The aim is to find the pressure giving KLaSn2O6 (P4/mmm) a minimum direct gap of 2.081 eV, accurate to 0.040 eV. Each run is a PW91 calculation in GPAW. Before these calculations, all structures had been relaxed using PBE. Any answer must be taken from the settings that can actually be run, which are 0, 2.5, 5, 7.5 and 10 GPa.

At 0 GPa, the first value obtained is 1.716 eV. With the first run at the end of the available range and its result too low, the search can only move one way. Next is 2.5 GPa, which gives 1.915 eV.

On a straight line through the two most recent points, the target would be met at about 4.6 GPa. The closest available setting, 5 GPa, gives 2.103 eV. The result lies within the tolerance, which ends the search after three runs.